Looking through crystals that contain arsenic for a target effective electron mass

We look for a crystal among 10 crystals that contain arsenic whose effective electron mass is 0.12 mₑ, within 0.01 mₑ. The effective electron mass is calculated with optB88-vdW, using CP2K 2026.2, for one candidate after the other. The crystal structures were relaxed beforehand with PBEsol, a different method from the one used for these calculations. Earlier calculations give the band gap for every candidate, as shown in the following table.

```json
[
  {"candidate": "As2PN5 (Cm)", "band gap (eV)": 1.90},
  {"candidate": "Al7GaSb4As4 (Cm)", "band gap (eV)": 0.53},
  {"candidate": "GaAlAs2 (P-4m2)", "band gap (eV)": 1.04},
  {"candidate": "Al2GaAs3 (Imm2)", "band gap (eV)": 1.36},
  {"candidate": "Al3AsP2 (P3m1)", "band gap (eV)": 1.51},
  {"candidate": "Al5Sb3As2 (I-4m2)", "band gap (eV)": 0.92},
  {"candidate": "Ga5As4P (R3m)", "band gap (eV)": 0.53},
  {"candidate": "AlGa4As3P2 (R3m)", "band gap (eV)": 0.81},
  {"candidate": "As3N5 (Imm2)", "band gap (eV)": 1.03},
  {"candidate": "Al5InAs6 (P31m)", "band gap (eV)": 1.58}
]
```

For crystals that contain arsenic, a larger band gap has mostly gone together with a larger effective electron mass in earlier results, and this helps us decide which candidate to try.

The first candidate is As2PN5, with an effective electron mass of 0.33 mₑ. That is too high. Moving to a smaller band gap, we take As3N5, whose band gap is 1.03 eV. Its result is 0.23 mₑ. The value lies above the target. We therefore choose a crystal with a smaller band gap, namely Al7GaSb4As4 (0.53 eV), which gives 0.12 mₑ. That is close enough to 0.12 mₑ, and the search among the crystals is complete.